This section looks for the biaxial strain in the (0001) plane at which the mean nearest-neighbour distance of NaLiS2 (P6_3/mmc) is 2.459 Å, within 0.003 Å. All runs use revTPSS in VASP. The accessible settings are limited to -3, -1.5, 0, +1.5 and +3 %, and no intermediate values can be run.

The search starts at +3 %, which gives 2.472 Å. Physically, stretching a crystal usually moves its atoms apart. The value so far being too high, the next run uses 0 % and produces 2.442 Å. From a linear estimate through the last two runs, the target lies near +1.7 %. The run at +1.5 %, the closest available, gives 2.457 Å. That result lies within the tolerance, so the search stops here after three runs.

For reference, the complete set of runs is collected here in the order they were made.

| strain (%) | mean nearest-neighbour distance (Å) |
|---|---|
| 3 | 2.472 |
| 0 | 2.442 |
| 1.5 | 2.457 |